Finding a crystal with a set band gap among crystals of space group P4mm

Out of 11 crystals of space group P4mm, we want the one with a band gap of 1.015 eV within 0.070 eV. The band gap comes from rSCAN calculations in VASP 6.6.1, done candidate by candidate. Keep in mind that the geometries were taken from a rev-vdW-DF2 relaxation done beforehand. For every candidate we already know the mean atomic mass. It is listed below.

| candidate | mean atomic mass (u) |
|---|---|
| Cd7SnSe6S2 | 90.2 |
| HgSnS2 | 95.9 |
| AlBiO3 | 56.8 |
| BiFeO3 | 62.6 |
| MgSnS2 | 51.8 |
| PbSnS2 | 97.5 |
| CdSnS2 | 73.8 |
| CdPbO2 | 87.9 |
| MgSn5O6 | 59.5 |
| RuBiO3 | 71.6 |
| CdSnO2 | 65.8 |

Earlier results for crystals of space group P4mm show that those with a higher mean atomic mass mostly have a smaller band gap. We use this to guide the choice among the candidates. Our first calculation is for CdSnS2: 0.000 eV. To bring the value up we choose a lower mean atomic mass: MgSnS2 has 51.8 u and gives 0.969 eV. The result lies within the tolerance, so this crystal is the one we wanted.